Calculations at the r2SCAN level with VASP were used to find the pressure for which the band gap of KHf2AsO6 (Amm2) equals 3.84 eV to within 0.01 eV. Only the settings 0, 3, 6 and 9 GPa could be sampled in the calculations.

The search was started at 0 GPa, where 3.79 eV was found. The first run was performed at an end of the range of settings and fell short of the target. The remaining candidates therefore lay on one side only, and the calculation was repeated with 3 GPa, giving 3.84 eV. The target of 3.84 eV is thus met within the tolerance, and the search was concluded after two runs.